Using CP2K with PBE, we vary the share of Te replaced by Se for SrTe (rock salt) until its Poisson's ratio comes to 0.2274, within 0.0005. Calculations can be done at 0, 25, 50, 75 and 100 % only, which sets the resolution of the answer.

A first run at 100 % yields 0.2243.
Run one was made at the edge of the available settings. Its value was too low, which leaves settings on one side only. Setting 50 % comes next and gives 0.2298.
Drawing a straight line through the last two points gives about 72 %. The nearest setting we can use, 75 %, yields 0.2271.
That meets the target of 0.2274 within the tolerance. The search ends after three runs.